## What share of C replaced by P brings the maximum gap near the Fermi level of HfSiC2 (P3m1) to a target value

Here the goal is a maximum gap near the Fermi level of 0.822 eV for HfSiC2 (P3m1), within 0.020 eV, and the setting to vary is share of C replaced by P. All runs use PBEsol in GPAW. The crystal structures had been relaxed with r2SCAN before these calculations. As for the grid, it covers 0, 5.56, 8.33 and 16.67 % and nothing in between, since no other settings could be run.

At 0 %, the first calculation comes out at 1.170 eV.

With the first run at the end of the range already too high, the search could only move one way. Running 8.33 % gave 1.044 eV.

Continuing in the same direction to 16.67 % gives 0.831 eV.

That matches 0.822 eV within tolerance, so the search is done.

Below is each run mentioned above, listed in the order it was made.

| share replaced (%) | max. gap near the Fermi level (eV) |
|---|---|
| 0 | 1.170 |
| 8.33 | 1.044 |
| 16.67 | 0.831 |